For VWC2 (Pmm2), the goal is a density of 10.712 g/cm³ within 0.030 g/cm³, and PBEsol calculations in VASP are used to find the biaxial strain in the (001) plane that achieves it. Runs were possible at 0, +1, +2 and +3 % and at no other settings, which limits the question to these points.

We begin at 0 %, which yields 11.067 g/cm³. The value so far was too high. Because stretching a crystal usually lowers its density, the next run used +1 %, which gave 10.926 g/cm³. The direction was right, the distance not yet sufficient, so the next run at +2 % gives 10.790 g/cm³. The straight line through the two latest points crosses the target at about +2.6 %, and the nearest available setting, +3 %, yields 10.661 g/cm³. Although the results for the adjacent settings +2 % and +3 % enclose the target of 10.712 g/cm³, both lie outside the tolerance, so the search found no suitable setting. The closest is +3 %, with 10.661 g/cm³, and a straight-line estimate puts the crossing at about +2.6 %.